### Finding the share of O replaced by F at which NbVO4 (Imm2) reaches a target lattice parameter c

At which share of O replaced by F does the lattice parameter c of NbVO4 (Imm2) reach 9.2784 Å, within 0.0700 Å? Calculations with PBEsol in VASP should answer this. The choice is limited to 0, 6.25, 12.5 and 25 %. Settings in between can't be run.

The search begins at 25 %, with a result of 10.0517 Å.

We started at the end of the range, and the result came out too high. That leaves settings on one side only. Next is 6.25 %, which gives 8.9520 Å.

Drawing a straight line through the last two results gives roughly 11.8 %. The nearest setting we can use is 12.5 %, and it gives 9.2879 Å.

Good enough. The search is finished.

The table below lists every run so far, earliest first.

\begin{tabular}{lr}
\hline
share replaced (\%) & c (Å) \\
\hline
25 & 10.0517 \\
6.25 & 8.9520 \\
12.5 & 9.2879 \\
\hline
\end{tabular}